# Controlling the band gap of Li2PNO2 (Cmc2_1) with the biaxial strain in the (010) plane: a worked exercise

We want the biaxial strain in the (010) plane at which Li2PNO2 (Cmc2_1) has a band gap of 5.84 eV. A deviation of up to 0.02 eV is acceptable. The calculations use revPBE+D3(BJ) in SIESTA 5.4.2. The calculations are limited to the settings 0, +1, +2 and +3 %.

At 0 %, the calculation gives 6.04 eV.

The first setting lies at the end of the range. Its value is too high. So the search continues on the one side that is left, with +2 %. This gives 5.83 eV.

The tolerance is met. The search took two runs.